# Band gap across crystals that contain oxygen: locating a match

Here 10 crystals that contain oxygen are searched for a band gap of 5.7 eV, within 0.2 eV. LDA runs in the unnamed plane-wave code take them one after another.

Each candidate comes with a known mean atomic mass, as follows:

| candidate | structure | mean atomic mass (u) |
|---|---|---|
| BaTiO3 | Amm2 | 46.6 |
| SiO2 | P2_13 | 20.0 |
| SiO2 | Cm | 20.0 |
| Ca3V2O8 | C2/m | 26.9 |
| PbO2 | I4_1/amd | 79.7 |
| CaMoO4 | I4_1/a | 33.3 |
| PbO2 | rutile | 79.7 |
| SrSnO3 | I4/mcm | 50.9 |
| IrO2 | rutile | 74.7 |
| Nb2O5 | C2/m | 38.0 |

Among crystals that contain oxygen, those with a higher mean atomic mass mostly have a smaller band gap, according to earlier results. The choice follows that.

The first candidate is SrSnO3. Its band gap comes out as 2.2 eV.

Too low. A crystal with a lower mean atomic mass comes next: SiO2 (P2_13), at 20.0 u. It gives 5.6 eV.

This is the crystal that was looked for.